## Finding the biaxial strain in the (001) plane at which TaNb3P4 (C2) reaches a target density

The task is to bring the density of TaNb3P4 (C2) to 7.909 g/cm³, within 0.030 g/cm³, by changing the biaxial strain in the (001) plane. Each run is a PET-OMat-S calculation in UPET. Only a fixed set of settings can be used. These are -3, -1.5, 0, +1.5 and +3 %.

The first setting is 0 %. It gives 7.524 g/cm³. So far the result is too low. Because stretching a crystal usually lowers its density, the next setting is -1.5 %. It gives 7.708 g/cm³.

A linear estimate puts the target at about -3.1 %. We choose the nearest setting, -3 %. The run gives 7.892 g/cm³. The value matches 7.909 g/cm³ within the tolerance, and no further run is needed.